**Ionisation energy of films that contain oxygen and selection of a candidate**

A crystal with an ionisation energy of 5.80 eV, within a tolerance of 0.10 eV, is sought among 9 films that contain oxygen. Calculations are performed one crystal at a time, with PBEsol in Quantum ESPRESSO 7.5. The following values of mean nearest-neighbour distance were taken from earlier calculations on the candidates.

```
candidate        crystal structure    film  mean nearest-neighbour distance (Å)
HfMoO5(100)                 Pmn2_1   7.7 Å                               1.8565
TiO2(110)                 I4_1/amd   8.0 Å                               1.8249
LaGaO3(100)                   Pnma   8.3 Å                               2.0244
BaSrZrTiO6(100)                I-4   5.7 Å                               2.0156
CdSnO3(001)                   C2/m   7.0 Å                               2.0463
Mg5ZnO6(100)                  C2/m  19.0 Å                               2.1020
HfO2(001)                 I4_1/amd  10.5 Å                               2.0566
SrHfO3(100)                 I4/mcm   5.7 Å                               2.0811
HfTiO4(110)                   C2/m   7.2 Å                               1.8831
```

In earlier results for films that contain oxygen, the mean nearest-neighbour distance and the ionisation energy mostly move in opposite directions: a larger mean nearest-neighbour distance goes with a lower ionisation energy. This trend is used in selecting the next candidate. A first calculation for CdSnO3(001) gave an ionisation energy of 7.71 eV. Since the value was above the target, Mg5ZnO6(100) was tried next, with a larger mean nearest-neighbour distance of 2.1020 Å. The result was 5.00 eV. A straight line through the last two results put the target at a mean nearest-neighbour distance of about 2.0856 Å. Of the remaining candidates, SrHfO3(100) came nearest (2.0811 Å) and gave 5.36 eV. Joining the last two results by a straight line, the target corresponds to a mean nearest-neighbour distance of approximately 2.0556 Å. The calculation for HfO2(001), the nearest remaining candidate at 2.0566 Å, gave 5.94 eV. The range from 2.0566 Å to 2.0811 Å is indicated for the mean nearest-neighbour distance of the wanted crystal by the results so far and by the rule used to guide the search. No untried candidate is found in that range, so the search is closed without a result. The closest value obtained was that of HfO2(001), 5.94 eV.